This search targets an electronic permittivity of 3.57 (within 0.20) among 13 crystals that contain calcium. I calculate candidates one by one with PBEsol in Quantum ESPRESSO 7.5. The table gives the band gap of every candidate, as obtained in earlier calculations.

| candidate | structure | band gap (eV) |
|---|---|---|
| Ca3WO6 | R-3 | 3.40 |
| CaSnO3 | R-3 | 3.08 |
| SrCa3Se4 | Pm-3m | 1.91 |
| CaMg2AsP | P3m1 | 1.21 |
| CaHF | half-Heusler | 4.54 |
| CaO2 | I4/mmm | 2.83 |
| CsCaI2Br | Pmmm | 3.56 |
| CaTiO3 | P4mm | 2.22 |
| Ca2BrCl3 | P-6m2 | 4.04 |
| CaH12Br2O6 | P321 | 4.15 |
| SrCa2Sb2 | P-3m1 | 1.07 |
| Ca3AsCl3 | Pm-3m | 1.66 |
| CaSiN2 | I-42d | 3.98 |

Among crystals that contain calcium, a larger band gap has mostly gone with a lower electronic permittivity in earlier results, and I rely on this to choose among the candidates.

For the first candidate, Ca2BrCl3, the calculation gives 2.63. With the result below the target, I move to Ca3WO6, whose band gap of 3.40 eV is smaller. The calculation gives 4.03. Drawing a straight line through the two most recent results, I place the target at a band gap of about 3.61 eV. Among those left, CsCaI2Br (3.56 eV) lies nearest and gives 3.54. This crystal is the one sought, as its value is close enough to 3.57 to meet the tolerance.